## Selection of crystals that contain gallium by minimum direct gap

Which of 11 crystals that contain gallium has a minimum direct gap of 1.640 eV, within 0.100 eV? The minimum direct gap is calculated for one candidate at a time with HSEsol in VASP. PBE was used for the preceding structure relaxation. Each candidate is listed below with its mean atomic mass, which is already known.

| candidate | structure | mean atomic mass (u) |
|---|---|---|
| YGaN2 | P3m1 | 46.7 |
| GaInP2 | P3m1 | 61.6 |
| Ga3SbAsP | Cm | 72.8 |
| GaAl3N4 | P3m1 | 25.8 |
| ScGaO3 | C2/m | 32.5 |
| Al2GaInN4 | P-42m | 36.8 |
| ScGa2InO6 | R3 | 39.5 |
| Sc3GaN4 | P-6m2 | 32.6 |
| GaBP2 | P-4m2 | 35.6 |
| YSc2GaN4 | I-4m2 | 38.1 |
| ScGaO3 | R3c | 32.5 |

Earlier data on crystals that contain gallium link the mean atomic mass to the minimum direct gap. A higher mean atomic mass there mostly means a smaller minimum direct gap. This directs the search.

The first candidate is Sc3GaN4. Its minimum direct gap comes out at 2.248 eV. Too high. YSc2GaN4 is chosen next for its higher mean atomic mass of 38.1 u. The result is 1.651 eV. This crystal is the match. The search took two runs.